Calculations with PBEsol in the unnamed code tell us at which biaxial strain in the (001) plane the mean nearest-neighbour distance of GaIn3Sb3P (Pmm2) equals 2.6863 Å within 0.0010 Å. The available runs use 0, +0.75, +1.5 and +2.25 %, and nothing lies in between.

Starting at 0 %, we find 2.6715 Å. The current result is too low. Since stretching a crystal usually moves its atoms apart, the next run moves to +0.75 %, which gives 2.6787 Å. A straight line through the last two runs reaches the target at about +1.54 %. The nearest available setting is +1.5 %, and it gives 2.6858 Å. That is close enough to the target of 2.6863 Å, and the search ends here.